Sought: the pressure at which BaSe (rock salt) has a Poisson's ratio of 0.2974, within 0.0030. Calculated with PBEsol in VASP 6.6.1. No settings other than 0, 1.5, 3 and 6 GPa are available for runs.

Starting at 0 GPa gives 0.2624. Because the first run, at the end of the range, already came out too low, the search moves to the remaining side and continues with 1.5 GPa: 0.2816. Taking the last two runs as a straight line, the target falls at about 2.7 GPa. The closest setting available, 3 GPa, yields 0.2976. This meets the target within the tolerance. The search ends after three runs.